For Sc3InN4 (C2/m), we search for the strain along [001] under uniaxial stress that gives a density of 5.384 g/cm³, with a tolerance of 0.005 g/cm³. The calculations use PBE in the unnamed plane-wave code. The available settings are -1.5, -0.75, 0, +0.75 and +1.5 %. Nothing in between can be computed.

The first setting is 0 %, which gives 5.347 g/cm³.
The result so far is too low. Since stretching a crystal usually lowers its density, the next run uses -1.5 %, which gives 5.395 g/cm³.
The target lies between the results at -1.5 % and 0 %, so we try -0.75 %, which lies in between. It gives 5.371 g/cm³.
Here the search runs out of settings. 5.384 g/cm³ lies between what -1.5 % and -0.75 % give, but both results are outside the tolerance. The nearer one comes from -1.5 %, with 5.395 g/cm³. A straight line between the two results suggests about -1.16 % as the setting that would reach the target.